Of 15 crystals that contain vanadium, which reaches a transverse speed of sound of 2.33 km/s (tolerance 0.08 km/s)? Each candidate is calculated in turn with PET-OMat-S in UPET. Volume per atom of each candidate, from earlier calculations:

| candidate | structure | volume per atom (Å³) |
|---|---|---|
| TaVMo2P4 | Pmm2 | 14.56 |
| TaVIr2 | P4/mmm | 14.98 |
| NbVO4 | I4_1md | 11.65 |
| TaVNi6 | P2_1/m | 11.74 |
| TaVC2 | R-3m | 10.19 |
| Ta2Nb2VN5 | P-6m2 | 10.59 |
| Lu2VAsO8 | I-4m2 | 12.95 |
| ZrVN2 | P4/mmm | 10.75 |
| Zr2Ti2VN5 | Immm | 10.63 |
| HfVO4 | P-42_1m | 11.49 |
| TaV4CrO12 | Cmmm | 10.66 |
| Zr2VZn3 | R-3m | 17.00 |
| ZrV3Si4 | Pm | 14.39 |
| Ti3V3C2N4 | C2/m | 9.38 |
| VMn | CsCl type | 11.85 |

For crystals that contain vanadium, volume per atom and transverse speed of sound have mostly moved in opposite directions in earlier results: a larger volume per atom, a lower transverse speed of sound. Candidates are picked accordingly.

1. The first candidate, ZrV3Si4, gives 4.08 km/s.
2. Since the value is above the target, Zr2VZn3 follows, with its larger volume per atom of 17.00 Å³. It gives 2.35 km/s.

This crystal is the one sought. Search complete.